**The mean nearest-neighbour distance of Al2SbAs (R3m) as a function of biaxial strain in the (11-20) plane**

We want to find the biaxial strain in the (11-20) plane at which the mean nearest-neighbour distance of Al2SbAs (R3m) comes to 2.540 Å, to within 0.003 Å, and use PBE calculations in GPAW for this purpose. We cannot choose the setting freely, because runs are possible only at -2, -1, 0, +1 and +2 %.

The search begins at +2 %, where the value is 2.565 Å.

As stretching a crystal usually moves its atoms apart, and the present value is too high, the search moves towards 0 %. With this setting we obtain 2.541 Å. This agrees with the target within the tolerance, which concludes the search.